The question is which biaxial strain in the (010) plane gives NiPdGe2 (P2_1/m) an in-plane stress of -0.88 GPa, within 0.20 GPa. It is answered by calculations with CHGNet 0.3.0, carried out in the chgnet package. Calculations are available only at the following settings: -3, -1.5, +1.5 and +3 %.

The first run, at +1.5 %, gives 0.73 GPa.
Because more stretching needs more tensile stress, a value that is too high points the search towards -1.5 %, where the result is -0.96 GPa.
This is within the tolerance, and the search ends after two runs.
Between the runs, interpolation puts exactly -0.88 GPa at about -1.36 %.